Calculations with PBEsol in GPAW serve to find the biaxial strain in the (0001) plane that brings the strain normal to the plane of LaYAl2O6 (R32) to -1.0 %, to within 0.1 %. Calculations are available only at -2, -1, +1 and +2 %, so the answer must be chosen from these settings.

At +1 %, the starting point, the result is -0.5 %. Because a crystal that is stretched in a plane usually gets thinner across it, a value that is too high calls for a move to +2 %. That setting gives -1.0 %. The result is within the tolerance, which ends the search after two runs.